At what pressure does the transverse speed of sound of ScS (rock salt) come to 4.085 km/s within 0.010 km/s? I determined this with PBEsol calculations in VASP 6.6.1. The available runs cover 0, 2.5, 5 and 7.5 GPa and nothing in between.

I start at 0 GPa and get 3.989 km/s. My first run used a setting at one end of the available range, and the value came out too low. That left only the settings on one side. I ran 5 GPa next, and it gave 4.121 km/s. A linear estimate gives about 3.6 GPa. The nearest available setting is 2.5 GPa, and there the value is 4.059 km/s. This search has no successful setting. Between the neighbouring settings 2.5 GPa and 5 GPa the result passes the target of 4.085 km/s, but neither run lands within the tolerance. I record 2.5 GPa, at 4.059 km/s, as the closest. A straight line between the two results crosses the target at about 3.5 GPa.